# ZrHfO4 (P-4m2): solving for the strain along [110] under uniaxial stress at a wanted band gap

Question: at what strain along [110] under uniaxial stress does the band gap of ZrHfO4 (P-4m2) reach 4.11 eV, within 0.02 eV? I answered this with PBE calculations in Quantum ESPRESSO. There are no runs outside 0, +1, +2 and +3 %, so intermediate settings cannot be checked.

At 0 % the result is 4.29 eV. Result of the first run is too high, and it was taken at the outermost setting. The search therefore continues on the only side left, with +1 %, giving 4.20 eV.

The last two runs, joined by a straight line, reach the target at roughly +2.0 %. At +2 %, the nearest possible setting, the result is 4.10 eV. That is within the tolerance of the target, so the search stops here after three runs.